This record follows a search through 13 sheets that contain gallium for an electron affinity of 4.01 eV, within 0.04 eV. Each candidate is calculated in turn with PBE, using GPAW 26.7.0.

Earlier calculations give the mean nearest-neighbour distance for every candidate, as shown in the following table.

| candidate | mean nearest-neighbour distance (Å) |
|---|---|
| GaCl3 | 2.402 |
| Ga3SeS2 | 2.393 |
| GaIn3Se4 | 2.607 |
| Ga6Te2SeS3 | 2.478 |
| AlGa5Te5Se | 2.558 |
| Ga2BiSbTe6 | 2.787 |
| AlGaIn2Te2Se2 | 2.638 |
| Ga3TeSeS | 2.460 |
| ZnGa2Se4 | 2.450 |
| GaAuBr4 | 2.616 |
| Ga2In6Se5S3 | 2.543 |
| Al4Ga2Se3S3 | 2.371 |
| Ga2In4Se3S3 | 2.520 |

We rely on a trend seen in earlier results for sheets that contain gallium. Those with a larger mean nearest-neighbour distance mostly have a larger electron affinity. For the first candidate, Ga2BiSbTe6, the electron affinity comes out as 4.49 eV. The result lies above the target, so the search moves to a smaller mean nearest-neighbour distance. AlGaIn2Te2Se2, at 2.638 Å, gives 4.54 eV. The rule of thumb fails for AlGaIn2Te2Se2, whose result lies further from the target. So the mean nearest-neighbour distance is not the only thing that counts. We continue the search. Since the result exceeds the target, the next choice is Ga3TeSeS, whose mean nearest-neighbour distance of 2.460 Å is smaller. It yields 4.00 eV. This crystal is the one the search was for. It took three runs to find it.